Which of the 9 crystals with the wurtzite structure reaches a band gap of 1.031 eV, within 0.070 eV, follows from calculations with SCAN in GPAW 26.7.0, run for one candidate at a time. The crystal structures come from an earlier relaxation with a different method, r2SCAN. Below, the table shows the mean atomic mass of each candidate, available beforehand.

| candidate | mean atomic mass (u) |
|---|---|
| ZnSe | 72.18 |
| ZnO | 40.69 |
| GeSn | 95.67 |
| InAs | 94.87 |
| GaN | 41.87 |
| GaAs | 72.32 |
| GaP | 50.35 |
| SiSn | 73.40 |
| NbN | 53.46 |

The search relies on a trend from earlier results for crystals with the wurtzite structure: where the mean atomic mass is higher, the band gap is mostly smaller.

The first result, for ZnSe, is 1.805 eV. Since the value lies above the target, the search picks InAs, whose mean atomic mass of 94.87 u is higher. It gives 0.000 eV. That is too low, so the next candidate has a lower mean atomic mass: GaAs, with a mean atomic mass of 72.32 u. It gives 0.764 eV. After three runs, the search stops with no crystal found. The results and the guiding rule give the wanted crystal a mean atomic mass between 72.18 u and 72.32 u, yet none of the untried candidates lies there. GaAs comes closest, with 0.764 eV.